Our aim is a crystal with a minimum direct gap of 3.355 eV, within 0.100 eV, among 10 crystals that contain zirconium. We calculate candidates one after the other with PBEsol in Quantum ESPRESSO 7.5.

The following table collects the mean nearest-neighbour distance of the candidates from earlier calculations.

| candidate | structure | mean nearest-neighbour distance (Å) |
|---|---|---|
| ZrRuTe | half-Heusler | 2.7085 |
| ZrSiO4 | I4_1/amd | 1.7142 |
| Zr2HfSiO8 | I-4 | 1.8823 |
| ZrHfS4 | P4/nbm | 2.5011 |
| ZrSn3O8 | I-42m | 2.0238 |
| Zr4NiPt3Ge4 | R3m | 2.5902 |
| ZrTiO4 | Pmn2_1 | 1.8845 |
| BaZrTiSnO6 | P4mm | 2.0723 |
| ZrPdSn | half-Heusler | 2.7310 |
| ZrTiO4 | I4_1/a | 1.8936 |

Earlier results for crystals that contain zirconium show that those with a larger mean nearest-neighbour distance mostly have a smaller minimum direct gap, and this guides the choice.

Our first calculation, for ZrRuTe, yields a minimum direct gap of 1.134 eV.

We are below the target and move to a smaller mean nearest-neighbour distance: ZrSn3O8, at 2.0238 Å, yields 1.966 eV.

To bring the value up, we take ZrSiO4, a crystal with a smaller mean nearest-neighbour distance of 1.7142 Å. The result is 4.952 eV.

The linear estimate through the last two points is a mean nearest-neighbour distance of 1.8798 Å. The nearest candidate still open is Zr2HfSiO8, with 1.8823 Å. The result is 4.234 eV.

Too high. We therefore turn to ZrTiO4 (I4_1/a), whose mean nearest-neighbour distance is larger at 1.8936 Å, and obtain 3.322 eV.

After five runs, ZrTiO4 (I4_1/a) gives 3.322 eV and meets the target.